Tuning the mean nearest-neighbour distance of RbCuAgBr4 (P4_2/mmc) by biaxial strain in the (100) plane

Find the biaxial strain in the (100) plane at which RbCuAgBr4 (P4_2/mmc) has a mean nearest-neighbour distance of 2.593 Å, within 0.001 Å. The runs use PBEsol in the unnamed code. Only the settings -2, -1, 0, +1 and +2 % can be used for runs.

We begin at +1 % and obtain 2.602 Å. Because stretching a crystal usually moves its atoms apart, a result that is too high calls for 0 % next. It gives 2.596 Å.

The last step pointed the right way but stopped short. At -1 %, further on, the result is 2.591 Å. Neither -1 % nor 0 % is within the tolerance, although 2.593 Å lies between their results. Of the two, -1 % is closer, with 2.591 Å. Straight-line interpolation puts the target at about -0.6 %.

For reference, all runs of this exercise are tabulated below in the order performed.

| strain (%) | mean nearest-neighbour distance (Å) |
|---|---|
| 1 | 2.602 |
| 0 | 2.596 |
| -1 | 2.591 |